Among 16 crystals of four elements, we look for a minimum direct gap of 0.659 eV within 0.100 eV, computing each candidate with r2SCAN in GPAW. Earlier calculations give the formation energy for every candidate, as the following table shows.

| candidate | formation energy (eV/atom) |
|---|---|
| AlCuSeS (Pmm2) | -0.852 |
| Rb2NbVO6 (Fm-3m) | -2.410 |
| Zn6TeSeS4 (P3m1) | -0.861 |
| K2AgSbS4 (Fddd) | -0.761 |
| MgSiAs2O8 (Amm2) | -1.750 |
| BaMnSbF (P4/nmm) | -2.077 |
| TaNbAg2O6 (C2) | -2.110 |
| MgPbSeS (P-6m2) | -1.027 |
| Ag2HgSiTe4 (I-42m) | -0.146 |
| NaZr2BiO6 (P4mm) | -2.770 |
| CsPbBrCl2 (P4/mmm) | -1.707 |
| Ba2CaB2O6 (R-3m) | -3.071 |
| Y2AlIn3N6 (Cm) | -0.738 |
| CdAg2SnS4 (I-42m) | -0.468 |
| SrHfFe2O6 (R3) | -2.568 |
| Sr2TiSnO6 (Fm-3m) | -2.947 |

Among crystals of four elements, a higher formation energy has mostly gone together with a smaller minimum direct gap in earlier results, and the search makes use of this.

The search opens with MgPbSeS. Its minimum direct gap is 1.422 eV.

This is too high, so we take a crystal with a higher formation energy next: CdAg2SnS4, whose formation energy is -0.468 eV/atom. It gives 0.619 eV.

With its value inside the tolerance around the target of 0.659 eV, this crystal completes the search after two runs.